At which share of Ge replaced by Si does the lattice parameter c of ZrGe2 (Cmcm) come to 7.697 Å, within 0.009 Å? We determine this with PBEsol in VASP. Calculations are possible at 0, 25, 62.5, 75 and 100 % and at no intermediate or further settings.

A first calculation at 62.5 % gives 7.589 Å. This lies below the target, and a single run does not show which way to go, so we make a second run at 0 %, which gives 7.693 Å. With this value inside the tolerance, no further run is needed.